The task is to find the biaxial strain in the (110) plane at which the band gap of AlP (zinc blende) reaches 1.436 eV, within 0.030 eV. We answer this with r2SCAN+D3(BJ) calculations in GPAW 26.7.0. The crystal structures had been relaxed with PBE before these calculations. The available settings are -3, -2, -1 and 0 %. Nothing in between can be computed.

Our starting point is 0 %, with a result of 1.965 eV. The first run, at the outermost setting, gave a value that is too high. With that, the search can only move in one direction. Next comes −1 %, with a result of 1.838 eV.

The last step went the right way but not far enough, so we go further, to −2 %. That gives 1.667 eV. A linear estimate from the last two runs points to about −3.4 %. We take −3 %, the closest available setting, and get 1.457 eV. The result lies within the tolerance, which completes the search.